We look for the biaxial strain in the (0001) plane at which the volume per atom of Si7Ge (R3m) reaches 19.71 Å³ within 0.09 Å³, and answer this with Tersoff calculations in LAMMPS. Only the settings -4.5, -3, -1.5 and 0 % are open to calculation.

A first calculation at 0 % gives 20.34 Å³. So far the result is too high, and stretching a crystal usually gives it more volume. The search therefore continues with −3 % and obtains 19.46 Å³. A straight line through the last two runs reaches the target at about −2.1 %. The nearest available setting is −1.5 %, and it gives 19.89 Å³. Since −3 % and −1.5 % are adjacent settings whose results lie on either side of 19.71 Å³, and neither lies within the tolerance, the search stops here. It reports −1.5 % as the closest, with 19.89 Å³, and estimates from a straight line that the target corresponds to about −2.1 %.

For reference, the table below collects every run from the preceding paragraphs in chronological order.

```
strain (%)  volume per atom (Å³)
0                          20.34
−3                         19.46
−1.5                       19.89
```